**Selecting among crystals that contain indium by their band gaps**

I ask which of 10 crystals that contain indium has a band gap of 2.011 eV, within 0.040 eV, and calculate the band gap one candidate at a time with G0W0@PBE in VASP. The geometries come from an earlier relaxation with PBE, not from the method used for the properties. Below, the candidates are listed with their mean atomic mass, which is already known.

```
candidate           mean atomic mass (u)
Sc2GaInO6 (R3)                     37.04
AlGaIn2AsP3 (Pmm2)                 61.77
AlGaInP3 (P3m1)                    50.74
Al3InAs4 (Pm)                      61.93
InCuO2 (P6_3/mmc)                  52.59
Al2InSbAs2 (Cm)                    73.40
InCo3SnS2 (R-3m)                   67.78
AlGaInP3 (Cm)                      50.74
In2O3 (R-3c)                       55.53
Sc2GaInN4 (P3m1)                   41.31
```

Among crystals that contain indium, a higher mean atomic mass has mostly gone with a smaller band gap in earlier results, and I rely on this to choose among the candidates.

1. For the first candidate, Al3InAs4, the calculation gives 1.775 eV.
2. Since the value is too low, the next candidate should have a lower mean atomic mass. I take AlGaIn2AsP3 (61.77 u), which yields 1.442 eV.
3. AlGaIn2AsP3 does not follow the rule of thumb, indicating that factors other than the mean atomic mass also count. With the result below the target, I move to In2O3, whose mean atomic mass of 55.53 u is lower. The calculation gives 1.651 eV.
4. The last two results, joined by a straight line, place the target at a mean atomic mass of roughly 44.78 u. I take Sc2GaInN4, whose mean atomic mass of 41.31 u is closest, and obtain 2.038 eV.

The value agrees with 2.011 eV within the tolerance, so this crystal is the answer to the search.